Using VASP at the PBEsol level, we searched for the biaxial strain in the (001) plane giving Si5GeN8 (Pm) a mean nearest-neighbour distance of 1.7362 Å, within 0.0010 Å. We can carry out calculations at -3, -2, -1 and 0 %, and at no other settings.

A first calculation at 0 % yields 1.7419 Å. Stretching a crystal usually moves its atoms apart, as is well established. With the value too high, the search moves to -1 % and obtains 1.7361 Å. Close enough to 1.7362 Å, so the search is complete. Between the runs, an exact 1.7362 Å corresponds to roughly -0.98 %.